Question: which of these 11 crystals of the CsCl type that contain niobium reaches a lattice parameter a of 3.419 Å, within 0.010 Å? We answer it with PET-OMat-S in UPET 0.3.1, one candidate per run. The table below lists the known mean atomic mass of each candidate.

```
candidate  mean atomic mass (u)
TiNb                      70.39
NbCo                      75.92
NbCu                      78.23
YNb                       90.91
TaNb                     136.93
NbV                       71.92
HfNb                     135.70
NbRu                      96.99
NbMo                      94.43
LiNb                      49.92
NbW                      138.37
```

Earlier results for crystals of the CsCl type that contain niobium show a pattern. Those with a higher mean atomic mass mostly have a larger lattice parameter a. This guides our choice. First we calculate NbV. Its lattice parameter a is 3.171 Å. This falls short. We try HfNb, with a higher mean atomic mass of 135.70 u. It gives 3.419 Å. This matches the target of 3.419 Å. The search ends here.